Tuning the effective hole mass of W4SeS7 (Cm) by biaxial strain in the (100) plane

This study addressed the biaxial strain in the (100) plane required for an effective hole mass of 0.70 mₑ in W4SeS7 (Cm), within 0.01 mₑ. The effective hole mass was calculated with PBE using CP2K 2026.2. All calculations used structures previously relaxed with PBE+D3(BJ). Only the settings -3.6, -2.4, -1.2 and 0 % were available for the calculations.

At 0 %, the initial run resulted in 0.65 mₑ.

With the first result too low at an end of the available range, all remaining candidates lay on a single side. −2.4 % was tried next and gave 0.76 mₑ.

A linear estimate from the last two runs placed the target near −1.1 %. The run at −1.2 %, the closest available setting, yielded 0.70 mₑ.

The target of 0.70 mₑ was thus met within the tolerance, and no further runs were made.